# A target surface energy among films that contain zinc

The runs below search 14 films that contain zinc for one with a surface energy of 0.56 J/m², within 0.05 J/m². Candidates are taken in turn, and each is calculated with r2SCAN+D4 in the unnamed code. For each candidate, the mean nearest-neighbour distance is already available from earlier calculations and is collected in the table that follows.

| candidate | crystal structure | film | mean nearest-neighbour distance (Å) |
|---|---|---|---|
| MgZnO2(110) | P4/mmm | 17.0 Å | 2.1078 |
| ZnCdO2(110) | P4/mmm | 6.8 Å | 2.1563 |
| SrZnO2(010) | Pnma | 5.0 Å | 2.0009 |
| ZnTe(110) | zinc blende | 13.1 Å | 2.6023 |
| Zn2GaNO2(100) | Cmc2_1 | 14.4 Å | 1.9081 |
| ZnHgO2(11-20) | P3m1 | 6.8 Å | 1.9258 |
| MgZn4O5(100) | C2/m | 17.4 Å | 2.0273 |
| Mg3ZnO4(110) | P4/mmm | 4.2 Å | 2.0949 |
| Mg2Zn3Te5(010) | R3m | 4.4 Å | 2.6113 |
| ZnSb2(001) | Pa-3 | 13.1 Å | 2.7383 |
| ZnCd3O4(010) | C2/m | 4.9 Å | 2.0271 |
| ZnBe3TeSe2S(010) | Cm | 11.4 Å | 2.1939 |
| ZnHgSe2(100) | Pna2_1 | 14.3 Å | 2.4646 |
| Zn2Cd2SeS3(11-20) | R3m | 8.0 Å | 2.3718 |

Among films that contain zinc, earlier results indicate that a larger mean nearest-neighbour distance mostly goes with a lower surface energy, so the search was steered by the mean nearest-neighbour distance of each candidate. The search begins with ZnCdO2(110), and the calculation gives 0.77 J/m². To bring the value down, the search turns to ZnBe3TeSe2S(010), which has a larger mean nearest-neighbour distance of 2.1939 Å. Its result is 0.84 J/m². The result for ZnBe3TeSe2S(010) moved away from the target, against the rule of thumb, which shows that the mean nearest-neighbour distance is not all that matters. The search continues from here. Being above the target, this calls for a larger mean nearest-neighbour distance. The next candidate is therefore Zn2Cd2SeS3(11-20), whose mean nearest-neighbour distance of 2.3718 Å leads to 0.52 J/m². That result matches the target of 0.56 J/m², so this crystal is the one that was sought.